### Finding the pressure that gives Sc3In2N5 (Immm) a chosen lattice parameter b

We want to know at which pressure the lattice parameter b of Sc3In2N5 (Immm) comes to 4.4226 Å, allowing a deviation of 0.0100 Å. Calculations with LDA in Quantum ESPRESSO give the answer. Calculations are available at 0, 5, 10 and 20 GPa and at no other settings.

The first run, at 20 GPa, gives 4.3956 Å.

At this point the value is too low. It is known that pressure usually shortens the lattice parameters, so the search moves to 5 GPa. The result there is 4.4836 Å.

The target is bracketed by the runs at 5 GPa and 20 GPa. A run at 10 GPa, in between, gives 4.4515 Å.

The target 4.4226 Å lies between the results for 10 GPa and 20 GPa, which are neighbouring settings, but neither result is within the tolerance. The closest is 20 GPa, with 4.3956 Å. A straight line between the two results reaches the target at about 15.2 GPa.